**Finding the biaxial strain in the (100) plane at which Si3GeO8 (C2/m) reaches a target band gap**

The task is set for Si3GeO8 (C2/m). At which biaxial strain in the (100) plane does its band gap come to 4.2 eV, within 0.1 eV? Calculations with PBEsol in VASP are used to answer this. The runs are limited to -1.5, -0.75, 0, +0.75 and +1.5 %.

First, 0 % is tried. It gives 3.8 eV. Too low a value is obtained. One run does not show the direction. A second run is therefore made at +1.5 %, with 3.6 eV. That step led away from the target. The next run is made at −0.75 %, giving 4.0 eV. From a linear estimate, the target is expected near −1.88 %. So −1.5 % is used, as the closest setting. The result is 4.2 eV. This lies within the tolerance of the target. The search is finished after four runs.